The question here is which pressure brings the lattice parameter a of LaInSb (I4_1md) to 4.3234 Å, within 0.0020 Å. I ran PBE in the unnamed code to find it. The available runs cover 0, 0.5, 1, 1.5 and 2 GPa and nothing in between.

The run at 0 GPa comes out at 4.3490 Å.

At this point the value was too high, and it is known that pressure usually shortens the lattice parameters. Following that, I tried 0.5 GPa, which gave 4.3362 Å.

By a linear estimate from the last two runs, the target lies near 1.00 GPa. I run the closest available setting, 1 GPa, and get 4.3239 Å.

That is within the tolerance, so I ended the search here after three runs.